The question here is at which pressure the lattice parameter a of FeC5O5 (C2/c) reaches 10.717 Å, within 0.040 Å. We answer it with r2SCAN+rVV10 calculations in the unnamed code. You can choose from 0, 2, 4 and 6 GPa. Other settings cannot be run.

Running at 0 GPa first, we obtain 11.449 Å. We know that pressure usually shortens the lattice parameters. With the current value too high, the workflow steps to 4 GPa and obtains 10.852 Å.

The direction is right and the step was too short. Going on to 6 GPa, we get 10.699 Å. That is close enough to 10.717 Å, and the search ends after three runs. For exactly 10.717 Å, interpolation between the runs gives a setting of roughly 5.76 GPa.

For reference, here are all of the runs from this section in the order they were made.

| pressure (GPa) | a (Å) |
|---|---|
| 0 | 11.449 |
| 4 | 10.852 |
| 6 | 10.699 |